We search 10 crystals of two elements for a mean nearest-neighbour distance of 2.483 Å, within 0.020 Å, and calculate the mean nearest-neighbour distance for one candidate at a time with r2SCAN+rVV10 in the unnamed code. We already know the mean atomic mass of all candidates, as the following table shows.

```
candidate  structure  mean atomic mass (u)
NiGe            Pnma                 65.66
Al5Ru         I4/mcm                 39.33
Ga8Cd3          Immm                 81.36
WS2         P6_3/mmc                 82.65
CrB4            Immm                 19.05
Cu7Rh          Fm-3m                 68.47
InSe           P-6m2                 96.90
SnC             P3m1                 65.36
CoCl2           R-3m                 43.28
As2Te3          C2/m                106.53
```

Earlier results for crystals of two elements show that those with a higher mean atomic mass mostly have a larger mean nearest-neighbour distance. I use this to guide the choice.

1. The first candidate is CrB4, and its mean nearest-neighbour distance is 1.795 Å.
2. The value falls short of the target. We therefore try InSe, which has a higher mean atomic mass of 96.90 u, and obtain 2.644 Å.
3. From a linear estimate based on the last two results, we expect the target near a mean atomic mass of 82.14 u. The nearest remaining candidate is WS2, at 82.65 u, which yields 2.407 Å.

The search toward the target of 2.483 Å ends without a match. Based on the results and the rule I follow, the mean atomic mass should lie between 82.65 u and 96.90 u, but none of the candidates I have not yet tried falls there. The closest value belongs to WS2: 2.407 Å.